This report tracks a search: we vary the biaxial strain in the (10-10) plane for AlN (wurtzite) until its strain normal to the plane reaches 1.4 % within 0.2 %, calculating with MEAM in LAMMPS. At present the workflow accepts just the settings -1.6, -0.8, +0.8 and +1.6 %.

Our first run uses −1.6 % and returns 2.0 %. The current value is too high, and a crystal that is stretched in a plane usually gets thinner across it. The next run therefore uses −0.8 % and returns 0.9 %. The target of 1.4 % lies between the results for −1.6 % and −0.8 %, two neighbouring settings, but neither result falls within the tolerance. The closest is −0.8 %, with 0.9 %. A straight line between the two results reaches the target at about −1.16 %.